I searched 11 crystals of three elements for a band gap of 1.6 eV within 0.2 eV. The band gap of each candidate was computed individually with HSE06@PBE in GPAW 26.7.0. The crystal structures were relaxed beforehand with a different method, r2SCAN.

The mean atomic mass of each candidate is already known and is listed below.

```
candidate,structure,mean atomic mass (u)
Na3BS3,C2/c,25
K2MoO4,C2/m,34
BaGa2Te4,Cccm,112
YIn4N5,I4/m,62
ZnGe2O5,P-1,36
ZnIn2Se4,I-42m,87
La3TaO7,Cmcm,65
CdCO3,R-3c,34
Si2PbN4,P2_1/m,46
MgZn3O4,Cmc2_1,36
YGaO3,Pnma,41
```

For crystals of three elements, earlier results indicate that the band gap is mostly smaller where the mean atomic mass is higher. I chose the candidates accordingly.

I began with La3TaO7, which gave 5.4 eV. The value was too high. BaGa2Te4 has a higher mean atomic mass (112 u) and gave 1.2 eV. To bring the value up, I chose ZnIn2Se4, whose mean atomic mass is lower at 87 u. Its result was 1.7 eV. This crystal is the one that was sought, and the search ended after three runs.